Which of 10 phosphorus-doped crystals has a maximum gap near the Fermi level of 0.35 eV, within 0.05 eV? The maximum gap near the Fermi level is calculated with PBEsol in GPAW, one candidate at a time. Each candidate's distance to the site's neighbours, known from earlier calculations, is shown in the table.

```
candidate   crystal structure                            defect  mean distance to neighbours (Å)
Zn3SeS2                  P3m1         P-doped, cell of 24 atoms                            2.295
ZrHf2S6                     –  P-doped, sheet, cell of 27 atoms                            2.550
SiO2                 P4_2/mnm         P-doped, cell of 24 atoms                            2.084
Ge4SnTe4Se                 Cm         P-doped, cell of 30 atoms                            2.676
Al2SbAs                 P-4m2         P-doped, cell of 32 atoms                            2.424
GeSb2Te3Se                  –  P-doped, sheet, cell of 28 atoms                            2.917
KHS                    Pmc2_1         P-doped, cell of 24 atoms                            1.449
Zn2SeS                    R3m         P-doped, cell of 28 atoms                            2.288
NaInSe2                  R-3m         P-doped, cell of 28 atoms                            2.816
SiGe3                     R3m         P-doped, cell of 28 atoms                            2.431
```

Among phosphorus-doped crystals, earlier results show that a larger distance to the site's neighbours mostly goes with a smaller maximum gap near the Fermi level, and the choice follows this. First up: P-doped NaInSe2, with a maximum gap near the Fermi level of 0.91 eV. Too high. Turning to a larger distance to the site's neighbours, the next candidate is P-doped GeSb2Te3Se (2.917 Å), which gives 0.35 eV. The search ends here, after two runs: this crystal meets the target, 0.35 eV.